A search was made for the strain along [001] under uniaxial stress at which the volume per atom of CoNi3Ge4 (Pm) equals 13.42 Å³ to within 0.01 Å³, using PET-OMat-S as implemented in UPET 0.3.1. Calculations are available only at -3, -2, -1 and 0 %, so the search is confined to these settings.

The value obtained at 0 %, the starting point, is 13.52 Å³. It is known that stretching a crystal usually gives it more volume. As the result so far was too high, the search continued with -1 %, yielding 13.49 Å³. A straight line through the last two results reaches the target at about -3.3 %. The nearest available setting is -3 %, which gives 13.42 Å³. This lies within the tolerance, and the search ended there.

A summary of every run described above, listed in chronological order, is provided in the table below.

```
strain (%),volume per atom (Å³)
0,13.52
-1,13.49
-3,13.42
```